### Which of the crystals of space group Cmmm has the wanted density

Question: which of 9 crystals of space group Cmmm has a density of 15.188 g/cm³, within 0.400 g/cm³? Density was calculated one candidate at a time with PET-OMAD-S in UPET.

The mean atomic mass of each candidate is already known:

```
candidate,mean atomic mass (u)
Ag6ICl5,79.3
Ta3Nb,158.9
LaY3N4,57.7
HfNbAl6,54.2
Al2W,79.3
NbRe5,170.7
HfTa,179.7
HfSiO4,45.1
Si3GeO8,23.7
```

In crystals of space group Cmmm, the mean atomic mass and density have mostly moved together in earlier results: a higher mean atomic mass, a higher density. That is used to pick the next candidate. Si3GeO8 first: 4.786 g/cm³. The result is too low. Ta3Nb, whose mean atomic mass is 158.9 u and so higher, gives 14.958 g/cm³. This crystal meets the target within the tolerance. Total: two runs.